To find which of 8 crystals of space group P-43m has a band gap of 0.99 eV within 0.06 eV, candidates are calculated singly with LDA (VWN) in FLEUR. Geometries were taken from a prior relaxation with PBEsol.

The mean atomic mass is already known for each candidate:

```
candidate,mean atomic mass (u)
Al4Sb3P,63.02
GaIn3As4,89.23
GaAl3N4,25.84
VCu3S4,46.23
MnAgPtPb,141.27
Si3Ge4Sn,61.69
Zn3CdS4,54.60
Cd4SeS3,78.10
```

Earlier data on crystals of space group P-43m show that the band gap is mostly smaller where the mean atomic mass is higher. This holds for crystals of space group P-43m and directs the search. Cd4SeS3 comes first and gives a band gap of 0.70 eV. With the value too low, the next candidate is Al4Sb3P, with a lower mean atomic mass (63.02 u). It yields 0.76 eV. This is too low, so a crystal with a lower mean atomic mass is next: Si3Ge4Sn, at 61.69 u. It gives 0.18 eV. Against expectation, Si3Ge4Sn gives a value further from the target. The mean atomic mass is not the whole story, and further candidates follow. Since the value is below the target, VCu3S4 is chosen for its lower mean atomic mass of 46.23 u. Its result is 1.02 eV. This crystal satisfies the target, and no further candidates are needed.